# Finding the pressure for a target density in InAs (zinc blende)

We look for the pressure that brings the density of InAs (zinc blende) to 5.84 g/cm³ (tolerance 0.02 g/cm³), calculating with PBEsol in VASP 6.6.1. Runs are restricted to 0, 1, 2, 3 and 4 GPa, and no other settings can be requested.

The search begins at 0 GPa, with a result of 5.58 g/cm³. The value so far is too low. Since pressure raises the density, the next setting is 1 GPa, which gives 5.67 g/cm³. The last two runs, joined by a straight line, point to about 2.9 GPa. The closest setting we can use is 3 GPa, giving 5.85 g/cm³. The result lies within the tolerance, and the search ends after three runs.